Our goal is to find, among 9 crystals of space group P-3m1 that contain chlorine, a crystal with a bulk modulus of 60.4 GPa, to within 2.0 GPa. The bulk modulus is calculated with PET-OMAD-S in UPET 0.3.1, one candidate at a time.

We start from what earlier calculations tell us about the formation energy of each candidate:

```
candidate   formation energy (eV/atom)
Cs2ScCuCl6                      -1.840
Sc3Si2Cl                        -0.906
Na2HgCl3                        -1.227
Cs2RbCl3                        -1.972
Na2InCl3                        -1.461
Cs2BrCl                         -1.948
Y3Si2Cl                         -1.034
Sc3Ge2Cl                        -1.013
Sc3C2Cl                         -1.072
```

We can use a trend from earlier results: among crystals of space group P-3m1 that contain chlorine, the formation energy and the bulk modulus mostly rise together. So when the bulk modulus should be higher, we pick a candidate whose formation energy is higher.

Our first choice is Na2InCl3, and we get 23.8 GPa. This is below the target. The next crystal is Sc3Ge2Cl, whose formation energy of -1.013 eV/atom is higher. It gives 48.2 GPa. With the value below the target, Sc3Si2Cl is tried next for its higher formation energy of -0.906 eV/atom. The result is 60.6 GPa. This is the one, so we stop the search here.